Calculations with r2SCAN in GPAW 26.7.0 are used to track down the biaxial strain in the (0001) plane at which the mean nearest-neighbour distance of MoP (WC type) comes to 2.444 Å, allowing a margin of 0.001 Å. Because runs can only be performed at -2.4, -1.6, -0.8 and 0 %, the question comes down to choosing among these settings.

The search begins at -0.8 %, where the result is 2.450 Å.

It is known that stretching a crystal usually moves its atoms apart. Since the value found so far is too high, the search shifts accordingly to -1.6 %, where the result is 2.444 Å.

The result sits close enough to the target to count as a hit, and the search finishes after two runs.